**Finding the strain along [0001] under uniaxial stress that gives ScAlIn2O6 (R3) its desired density**

The aim here is to find the strain along [0001] under uniaxial stress at which ScAlIn2O6 (R3) attains a density of 5.81 g/cm³, to within 0.01 g/cm³. The answer comes from calculations with PBE, run in CP2K 2026.2. Within this study, a crystal can be computed at -4.5, -3, -1.5 and 0 % only.

The search begins at 0 %, where the result is 5.67 g/cm³.

It is well established that stretching a crystal usually lowers its density. As the current result was too low, the setting −1.5 % was the sensible next choice, and it returned 5.71 g/cm³.

Drawing a straight line through the last two points places the target near −5.2 %. The run is made at −4.5 %, the nearest possible setting, and returns 5.82 g/cm³.

This meets the target within the tolerance, and three runs were needed in all.